This section looks for the share of Te replaced by Se that brings the mean nearest-neighbour distance of CdTe (wurtzite) to 2.646 Å within 0.003 Å. Each run is a PET-MAD-S 1.6+D3(BJ) calculation in UPET. The settings we are able to run are 0, 25, 62.5, 87.5 and 100 %, and no others.

The first setting is 25 %, which gives 2.717 Å.

That is too high. One run does not tell us which way to go, so we make a second run at 87.5 %, which gives 2.653 Å.

Fitting a straight line to the last two points gives about 94 %. The closest setting we can use is 100 %, with a result of 2.640 Å.

Here the search runs out of settings. 2.646 Å lies between what 87.5 % and 100 % give, but both results are outside the tolerance. The nearer one comes from 100 %, with 2.640 Å. A straight line between the two results suggests about 94 % as the setting that would reach the target.